The aim was to find the biaxial strain in the (010) plane at which the volume per atom of CoPt3Si4 (P2_1/m) reached 14.14 Å³, within 0.01 Å³. This was answered with PET-OMAD-S calculations in UPET. No runs were possible between or beyond the listed settings, which were 0, +1, +2 and +3 %.

At 0 %, the first run gave 13.97 Å³. So far the value had been too low. It is known that stretching a crystal usually gives it more volume. On that basis +2 % was chosen next, and it gave 14.15 Å³. The value lay within the tolerance, which ended the search. Interpolated between the runs, exactly 14.14 Å³ would have been reached at about +1.89 %.